Here we have 16 crystals that contain strontium, and we want the one whose mean nearest-neighbour distance is 2.099 Å, give or take 0.030 Å. The mean nearest-neighbour distance of each candidate gets calculated with PBE in GPAW 26.7.0, one after the other. Each candidate comes with a known mean atomic mass:

| candidate | structure | mean atomic mass (u) |
|---|---|---|
| Sr4P2O | I4/mmm | 61.20 |
| SrCoTeO2 | P4/mmm | 61.23 |
| Sr2In2O5 | Ima2 | 53.88 |
| SrTi2PbO6 | P4/mmm | 48.65 |
| SrZn2Sb2 | P-3m1 | 92.38 |
| SrMgF4 | Cmc2_1 | 31.32 |
| SrCu2P2O6 | I4/mcm | 33.88 |
| BaSrIN | R3m | 91.46 |
| SrSnO2 | R3m | 59.58 |
| BaSrZr2O6 | Amm2 | 50.34 |
| BaSrZn2Ge2 | P-6m2 | 83.50 |
| SrCaNb2O6 | P4/mmm | 40.95 |
| SrSnS3 | R3m | 60.50 |
| SrCa2MgSi2 | Pmn2_1 | 41.38 |
| Sr2NbAlO6 | P4/mmm | 39.11 |
| SrYTaZnO6 | F-43m | 51.89 |

Going by earlier results for crystals that contain strontium, those whose mean atomic mass is higher mostly have a mean nearest-neighbour distance that is larger. That steers the next pick.

The first candidate is SrCoTeO2, and it gives 2.367 Å. That is too high, so a crystal with a lower mean atomic mass comes next: SrTi2PbO6, with a mean atomic mass of 48.65 u. It gives 2.140 Å. The result exceeds the target, and the search turns to a lower mean atomic mass. The choice is SrCa2MgSi2, at 41.38 u, which yields 2.873 Å. Here the rule of thumb fails, since SrCa2MgSi2 ends up further from the target, so something besides the mean atomic mass plays a part. Being too high, the result led to the choice of SrMgF4, a crystal with a lower mean atomic mass of 31.32 u, which yielded 2.076 Å. This is the crystal that meets 2.099 Å, and we stop.